Target: a minimum direct gap of 0.89 eV, within 0.07 eV. Candidates: 9 crystals of three elements. I calculate them one by one with LDA, in Quantum ESPRESSO. The geometries come from an earlier rVV10 relaxation.

Known mean atomic mass for all candidates:

```
candidate          mean atomic mass (u)
SnPb2I6 (P-3m1)                     144
BaSnO2 (P4mm)                        72
Sn2SeS (Pmn2_1)                      87
SrSnO2 (P4mm)                        60
Sc2Ge2Te5 (P-3m1)                    97
ZnWO4 (I4_1/a)                       52
Pb2SeS (P4/nmm)                     131
AlBN2 (C2/m)                         16
Ge2As2Te5 (P-3m1)                   104
```

Earlier results for crystals of three elements show that those with a higher mean atomic mass mostly have a smaller minimum direct gap. I use this to choose candidates. Starting with Ge2As2Te5: 0.39 eV. Too low a result was obtained, and the next candidate, Sn2SeS, was picked for its lower mean atomic mass of 87 u. Its result is 0.91 eV. This crystal fits, which ends the search.